The question is which of 9 crystals that contain cadmium has an effective hole mass of 0.48 mₑ, within 0.01 mₑ. The effective hole mass is calculated with PBE in GPAW, one candidate at a time. The calculations used structures relaxed earlier with PBEsol.

Earlier calculations give the band gap for every candidate. The table lists them.

| candidate | structure | band gap (eV) |
|---|---|---|
| MgZn2CdS4 | Pm | 2.048 |
| Zn2Cd2Te3Se | C2 | 0.917 |
| Cd3SeS2 | P31m | 0.947 |
| MgCd3Se2S2 | Cmm2 | 1.292 |
| ZnCd6S7 | Cm | 1.238 |
| MgZn2CdTe4 | Pm | 1.287 |
| Zn3Cd3Se5S | P3m1 | 0.682 |
| Mg3Zn2CdSe6 | P31m | 1.590 |
| MgZn2CdSe4 | Pm | 1.320 |

For crystals that contain cadmium, earlier results link the band gap to the effective hole mass. A larger band gap mostly means a larger effective hole mass. Candidates are chosen accordingly.

1. First, Zn2Cd2Te3Se is tried. Its effective hole mass is 0.18 mₑ.
2. The result falls short. The search moves to a larger band gap. The candidate is MgZn2CdS4, at 2.048 eV. The result is 0.49 mₑ.

The tolerance is met. This crystal is the result of the search.